## BaSrZr2O6 (R3m): setting the density by means of the pressure

To determine the pressure at which BaSrZr2O6 (R3m) attains a density of 5.826 g/cm³, within 0.030 g/cm³, a series of r2SCAN calculations was carried out in the unnamed code. Calculations are available only at 0, 5, 10, 15 and 20 GPa, so the search is confined to these settings.

The value obtained at 0 GPa, the starting point, is 5.729 g/cm³. Because pressure raises the density, a result that is too low points to the side of the range where 5 GPa lies, and the run at that setting gave 5.899 g/cm³. No available setting meets the target of 5.826 g/cm³ within the tolerance. It falls between the results of the adjacent settings 0 GPa and 5 GPa, of which 5 GPa comes closest with 5.899 g/cm³. Linear interpolation between them places the target at roughly 2.9 GPa.